This section searches for the biaxial strain in the (010) plane that brings the volume per atom of Fe3Ni2AgPt6 (C2/m) to 14.37 Å³, within 0.03 Å³. All runs use SevenNet-0 in SevenNet 0.13.0. For this question, the available settings are -2.4, -1.2, 0, +1.2 and +2.4 %, and we cannot compute any values in between.

We start at 0 % and obtain 14.19 Å³. So far the result is too low. We know that stretching a crystal usually gives it more volume. This points to +1.2 %, which yields 14.37 Å³. The result falls within the tolerance, so no further run is needed.